At which pressure does the band gap of Zn3GaInO6 (R3m) come to 1.060 eV, within 0.020 eV? We answer this with PBE runs in Quantum ESPRESSO 7.5. We can run the calculations only at 0, 5, 10 and 15 GPa.

At 0 GPa the calculation returns 1.007 eV. The first run uses a setting at the edge of the range and falls short. With settings left on one side only, the search moves to 10 GPa, which yields 1.181 eV. We fit a straight line to the last two runs, which hits the target near 3.0 GPa. The run at 5 GPa, closest to that, gives 1.100 eV. No setting meets the target. The neighbouring settings 0 GPa and 5 GPa bracket 1.060 eV, yet both miss the tolerance. 5 GPa comes closest at 1.100 eV, and linear interpolation puts the target near 2.8 GPa.